This entry records a search for the biaxial strain in the (001) plane that brings the minimum direct gap of ZnSnAs2 (I-42d) to 0.295 eV, with a tolerance of 0.001 eV. Each run uses rSCAN in VASP. All structures used here had previously been relaxed with HSE06. Results can only be obtained for -1, -0.5, 0, +0.5 and +1 %.

The first run, at 0 %, gives 0.278 eV. This lies below the target. To establish the direction, a second run is carried out at -0.5 %, which gives 0.296 eV.

As this is within the tolerance around the target, the search ends. An interpolation between the runs puts the point of exactly 0.295 eV at roughly -0.472 %.